This workflow searches for the pressure that brings the Fermi velocity of Ag (R-3m) to 12.901 ×10⁵ m/s (tolerance 0.006 ×10⁵ m/s). Each run is an LDA calculation in Elk. These calculations start from structures that had already been relaxed with r2SCAN. Calculations can be carried out only at 0, 2, 4 and 8 GPa, so any answer is restricted to these settings.

The search begins with a run at 0 GPa. The result is 12.857 ×10⁵ m/s. With the first run at the limit of the range giving too low a value, the remaining settings all lie on one side of it. Of these, 2 GPa is taken next. The result is 12.877 ×10⁵ m/s.

Drawing a straight line through the two most recent points suggests about 4.4 GPa. The closest setting that can be used is 4 GPa, yielding 12.905 ×10⁵ m/s. This meets the target of 12.901 ×10⁵ m/s within the tolerance, which concludes the search.

A complete list of the runs, in chronological order, is given below.

| pressure (GPa) | mean Fermi velocity (×10⁵ m/s) |
|---|---|
| 0 | 12.857 |
| 2 | 12.877 |
| 4 | 12.905 |